The density of ScAl2N3 (P3m1) as a function of biaxial strain in the (0001) plane: work so far

Using AM05 in SIESTA, we search for the biaxial strain in the (0001) plane that brings the density of ScAl2N3 (P3m1) to 3.36 g/cm³, accepting any result within 0.01 g/cm³. The calculations can be done at -1, 0, +1 and +2 % and at no other settings.

Our first calculation was done at +2 %. It gives 3.21 g/cm³.

Our current value was too low. Physics helps here: stretching a crystal usually lowers its density. That fixes the side of the next setting, +1 %, and the run there gave 3.26 g/cm³.

Taking a straight line through the last two runs, we expect the target near -1.0 %. The run at -1 %, the nearest setting available, gives 3.36 g/cm³.

The value is within the tolerance, and we stopped the search at this point, after three runs in total.